Among 11 crystals that contain lithium, one is sought whose bulk modulus lies within 4.00 GPa of 20.47 GPa. Candidates are calculated one after the other, using MACE-MPA-0 in MACE. Below is the volume per atom for every candidate. These values were calculated earlier.

| candidate | structure | volume per atom (Å³) |
|---|---|---|
| Li8Cd4Pd3Sn | Pm-3m | 16.36 |
| LiI | rock salt | 27.70 |
| Li3Ni2SbO6 | C2/c | 9.98 |
| Li4CdAu2Sn | R3m | 17.43 |
| LiTa2AgO6 | R3 | 11.91 |
| RbLiTa2O6 | R3m | 13.18 |
| LiGaSeS | P3m1 | 18.11 |
| LiZn2O3 | C2/c | 9.60 |
| LiPTeO6 | Imma | 11.94 |
| Li2ScBiS4 | C2/m | 20.02 |
| Li2S | antifluorite | 15.68 |

Among crystals that contain lithium, those with a larger volume per atom mostly have a lower bulk modulus. The search uses this as a guide. Starting with LiGaSeS gives 54.88 GPa. This is too high. A crystal with a larger volume per atom is next: Li2ScBiS4, with 20.02 Å³. It gives 43.02 GPa. Above the target. The search turns to LiI, whose volume per atom is 27.70 Å³, a larger value. Its result is 19.40 GPa. The search ends with this crystal, after three runs. Its result is within the tolerance.